At which biaxial strain in the (110) plane the density of MnCu2SnS4 (I-42m) reaches 4.398 g/cm³, within 0.007 g/cm³, is determined below by a series of PBEsol calculations in VASP 6.6.1. The available runs are restricted to the settings 0, +1, +2 and +3 %.

The first run, at 0 %, gives 4.542 g/cm³.

As the current value is too high and stretching a crystal usually lowers its density, the search moves to +1 %. The result there is 4.492 g/cm³.

Drawing a straight line through the two most recent results gives about +2.9 % for the target. The run at +3 %, the nearest available setting, gives 4.395 g/cm³.

This meets the target within the tolerance, and the search is concluded.